In this example, the question is which of 14 crystals of two elements has a density of 5.84 g/cm³, within 0.40 g/cm³. We calculate the density for one candidate at a time, using MACE-MPA-0 in MACE. To guide the choice, the table below gives the known mean atomic mass for every candidate.

\begin{tabular}{lrr}
\hline
candidate & structure & mean atomic mass (u) \\
\hline
Na3N & ReO3 type & 20.7 \\
MgAl & Imma & 25.6 \\
ScAs & rock salt & 59.9 \\
MoAs & I4\_1md & 85.4 \\
Al2Ni & P-62m & 37.6 \\
TiTa & CsCl type & 114.4 \\
ZnP4 & P4\_12\_12 & 37.9 \\
HfCd3 & I4/mmm & 128.9 \\
NiRu2 & I4/mmm & 86.9 \\
Si9Ge5 & C2 & 44.0 \\
Rh2S3 & R-3c & 60.4 \\
ZnTe & rock salt & 96.5 \\
ZnTe & wurtzite & 96.5 \\
TiC & zinc blende & 29.9 \\
\hline
\end{tabular}

For crystals of two elements, earlier results show a common pattern: when the mean atomic mass is higher, the density is mostly higher as well. Let's use that to pick candidates.

We begin with ScAs. Its calculated density is 4.81 g/cm³. That falls short, so the next candidate is Rh2S3, with a higher mean atomic mass of 60.4 u. Its result is 5.94 g/cm³. This crystal matches the target, which ends the search after two runs.